Adjusting strain along [100] under uniaxial stress to bring Be3B2O6 (P4_2/mnm) to a target band gap

I want the strain along [100] under uniaxial stress at which Be3B2O6 (P4_2/mnm) has a band gap of 7.33 eV, to within 0.01 eV. The runs are LDA calculations in SIESTA 5.4.2. Before these calculations I had relaxed all crystal structures with PBEsol. I can only run the calculations at -3, -2, -1 and 0 %.

The first setting I try is 0 %. Result: 7.27 eV.

My first run was at one end of the range of settings, and its value came out too low. That leaves only settings on one side, so I ran -1 % next. It gives 7.29 eV.

Drawing a straight line through the last two results, I expect the target near -3.0 %. I run the closest setting, -3 %, and get 7.40 eV.

From a straight line through the last two runs the target should lie at about -1.7 %. At -2 %, the closest I can use, I get 7.33 eV.

That is within the tolerance. At -2 % the value is 7.33 eV, reached after four runs.